### ScAlInN3 (P3m1): strain along [0001] under uniaxial stress required for a given band gap

Calculations with LAK in VASP 6.6.1 were used to find at which strain along [0001] under uniaxial stress the band gap of ScAlInN3 (P3m1) came to 1.480 eV, within 0.010 eV. Before these calculations, all structures had been relaxed using r2SCAN. At no setting other than -2.4, -1.2, 0, +1.2 and +2.4 % was a run possible.

At 0 %, the starting point, the result was 1.603 eV.

The result was too high, and by itself it could not show the direction to take. A run at -1.2 % followed and gave 1.644 eV.

The straight line through the two most recent results crossed the target near +3.6 %. At +2.4 %, the nearest available setting, the result was 1.480 eV.

The target of 1.480 eV was thereby met within the tolerance, and the search ended after three runs.